Reaching a chosen lattice parameter a in Zr2N2O (I4/mmm) by adjusting the pressure

At which pressure does Zr2N2O (I4/mmm) attain a lattice parameter a of 3.974 Å, within 0.002 Å? PBEsol calculations in Quantum ESPRESSO address this. We considered exclusively the values 0, 1.5, 3 and 4.5 GPa.

Starting from 0 GPa, the result is 3.989 Å. The value so far is too high. Since pressure usually shortens the lattice parameters, the next run uses 3 GPa and gives 3.958 Å.

The linear estimate from the last two runs is about 1.5 GPa. At 1.5 GPa, nearest to it, the result is 3.974 Å. Since this matches the target of 3.974 Å within the tolerance, no further runs are needed.